Which strain along [010] under uniaxial stress gives SnBi2Se2S (Imm2) the density we want

What strain along [010] under uniaxial stress puts the density of SnBi2Se2S (Imm2) at 7.430 g/cm³? Within 0.006 g/cm³ is good enough. We try settings one by one with PET-OMat-S in UPET. We can't pick any setting we like. We can run at -0.5, 0, +0.5 and +1 %, and only there.

We start at 0 %. That gives 7.412 g/cm³. Our value is too low. Because stretching a crystal usually lowers its density, the next step is −0.5 %. It gives 7.444 g/cm³. No setting hits the target. 7.430 g/cm³ falls between the results of −0.5 % and 0 %, which are neighbours. Both miss the tolerance. −0.5 % comes closest, at 7.444 g/cm³. Drawing a line between them, we would hit the target near −0.28 %.